# Which of the crystals that contain tellurium has the wanted minimum direct gap

Goal: among 16 crystals that contain tellurium, find one whose minimum direct gap is 0.614 eV within 0.060 eV. Calculations use r2SCAN+D3(BJ) in the unnamed code, one crystal at a time.

For each candidate, the mean nearest-neighbour distance is known from earlier calculations:

\begin{tabular}{lrr}
\hline
candidate & structure & mean nearest-neighbour distance (Å) \\
\hline
Sb2Te3 & C2/m & 2.8458 \\
WTeSe & P6\_3mc & 2.5991 \\
Al2TeSe & R3m & 2.5455 \\
GaInTe3 & Cmc2\_1 & 2.6745 \\
TeH2C10O2F4 & P-1 & 1.3258 \\
ScAlTe3 & P3m1 & 2.7483 \\
Zn3CdTe4 & P-43m & 2.6634 \\
AsTeI & P3m1 & 2.8773 \\
InSbTeSe2 & R3m & 2.8342 \\
GaInTeSe & P-6m2 & 2.5953 \\
Ga4Te3Se & Pm & 2.5164 \\
PTeI & P3m1 & 2.7846 \\
BiAsTe3 & C2/m & 2.9064 \\
InGeTe3 & R-3 & 2.6287 \\
WTeSe & P-6m2 & 2.6269 \\
W4Te3Se5 & Pm & 2.5758 \\
\hline
\end{tabular}

We use a trend from earlier results for crystals that contain tellurium: where the mean nearest-neighbour distance is larger, the minimum direct gap is mostly smaller.

We calculate BiAsTe3 first and get 0.349 eV.

Too low. Next is ScAlTe3, whose mean nearest-neighbour distance is smaller, at 2.7483 Å. The result is 0.954 eV.

From the last two results, a straight line gives about 2.8371 Å for the mean nearest-neighbour distance. We take InSbTeSe2 (2.8342 Å) and get 0.580 eV.

That matches 0.614 eV. The search ends after three runs.